Choosing the biaxial strain in the (0001) plane for In2AsN (P3m1) to reach a set density

We want to find the biaxial strain in the (0001) plane at which In2AsN (P3m1) has a density of 6.02 g/cm³, allowing a tolerance of 0.01 g/cm³. The calculations use PBE in VASP 6.6.1. Only the settings -1, -0.5, 0, +0.5 and +1 % were available for the runs.

The first run, at 0 %, gives 5.94 g/cm³. Because stretching a crystal usually lowers its density, a result that is too low tells us which side of the range to try next. We therefore choose -0.5 % and obtain 5.98 g/cm³. Drawing a straight line through the two most recent points gives roughly -1.00 % for the target. The closest setting we can use is -1 %, and it yields 6.02 g/cm³. Since this matches the target of 6.02 g/cm³ within the tolerance, no further runs are needed.